# Locating the biaxial strain in the (0001) plane at which MgAl2SiO6 (P-3m1) reached the desired band gap

Calculations with PBE+D3(BJ) in ABINIT were made to find at which biaxial strain in the (0001) plane the band gap of MgAl2SiO6 (P-3m1) would come to 2.4 eV, with a tolerance of 0.1 eV. No settings other than -3, -1.5, 0, +1.5 and +3 % could be used for the runs.

At 0 %, the first calculation yielded 1.5 eV. As the result lay below the target and the direction was not yet known, a second run was made at −3 %. This gave 2.4 eV. It fell within the tolerance, so the search stopped at this point.